The task is to identify which of 14 crystals that contain germanium reaches a minimum direct gap of 2.264 eV within 0.100 eV. Calculations with HSE06@PBE in GPAW 26.7.0 treat one candidate at a time. Before these calculations, all structures were relaxed with rev-vdW-DF2.

The mean atomic mass of each candidate is already known and is listed below.

```
candidate    structure  mean atomic mass (u)
GeSn3S4             Cm                    70
Ge3SnI8           P3m1                   113
Ge2BiSbSe5        P3m1                    97
Lu2Ge2Te5        P-3m1                   126
GeSe2            I-42d                    77
Y2GeSb2Te7        P3m1                   116
GeO             Cmc2_1                    44
Y2Ge2O5          P-3m1                    45
ZnGeO2            C2/m                    43
MgGe2Sn3O6        P4mm                    52
Ge3PbSe2S2        Imm2                    81
GeSnO2            Pnma                    56
GePbO2          Cmc2_1                    78
Zn2Ge3Sn3O8       P4mm                    52
```

For crystals that contain germanium, earlier results indicate that the mean atomic mass and the minimum direct gap mostly move in opposite directions: a higher mean atomic mass tends to accompany a smaller value of minimum direct gap. The choice of candidates follows this.

1. For Ge3PbSe2S2, the first candidate, the calculation gives 0.599 eV.
2. The result lies below the target. The search therefore moves to GeO, whose mean atomic mass is lower at 44 u, and obtains 3.163 eV.
3. From a linear estimate, the target corresponds to a mean atomic mass of about 57 u. The search continues with GeSnO2, whose mean atomic mass of 56 u is nearest, and obtains 3.274 eV.
4. Against the rule of thumb, the result for GeSnO2 lies further from the target. The mean atomic mass alone does not determine the outcome, so the search proceeds. To bring the value down, the next candidate is GeSe2, with a higher mean atomic mass of 77 u. Its result is 2.303 eV.

This is the crystal that was looked for, and the search ends.